Target: an ionisation energy of 4.892 eV, within 0.030 eV. Candidates: 15 films that contain arsenic. Method: LDA in VASP 6.6.1, one candidate per run.

For each candidate, the mean nearest-neighbour distance from earlier calculations is as follows:

| candidate | crystal structure | film | mean nearest-neighbour distance (Å) |
|---|---|---|---|
| Al3GaAsP3(11-20) | R3m | 5.8 Å | 2.340 |
| GaAl3As4(010) | Cm | 6.0 Å | 2.418 |
| B3SbAsP(11-20) | P3m1 | 6.8 Å | 1.997 |
| AlIn2Sb2As(010) | Imm2 | 13.2 Å | 2.605 |
| AlAs(110) | zinc blende | 8.1 Å | 2.422 |
| Al2Ga2In2As5N(11-20) | – | 8 Å, N at the surface | 2.278 |
| GaInAsP(11-20) | R3m | 4.0 Å | 2.364 |
| In5SbAs2P2(100) | I-4m2 | 6.4 Å | 2.581 |
| GaAs(10-10) | wurtzite | 3.4 Å | 2.382 |
| In3AsP2(100) | Imm2 | 8.3 Å | 2.521 |
| Ga2In2As3P(11-20) | R3m | 4.1 Å | 2.398 |
| Al2Ga2InAs5(010) | Imm2 | 6.1 Å | 2.456 |
| Al3Sb2As(010) | Imm2 | 19.0 Å | 2.517 |
| Al2Ga2In2SbAs5(11-20) | – | 8 Å, Sb at the surface | 2.463 |
| Al5SbAs3P(11-20) | R3m | 8.1 Å | 2.420 |

Among films that contain arsenic, earlier results link a larger mean nearest-neighbour distance to a lower ionisation energy in most cases. The search uses this.

The search starts with B3SbAsP(11-20), which gives 5.300 eV. The value exceeds the target, which points to a larger mean nearest-neighbour distance. Al2Ga2In2As5N(11-20), with 2.278 Å, gives 5.271 eV. A larger mean nearest-neighbour distance should lower the result, so Al2Ga2In2SbAs5(11-20) (2.463 Å) follows and gives 5.144 eV. Too high, so the search moves to a larger mean nearest-neighbour distance and takes AlIn2Sb2As(010) (2.605 Å), which yields 4.771 eV. A straight line through the last two results puts the target at a mean nearest-neighbour distance of about 2.559 Å. Of the remaining candidates, In5SbAs2P2(100) comes nearest, at 2.581 Å, and gives 4.892 eV. That matches the target of 4.892 eV, so this is the crystal sought. The search ends after five runs.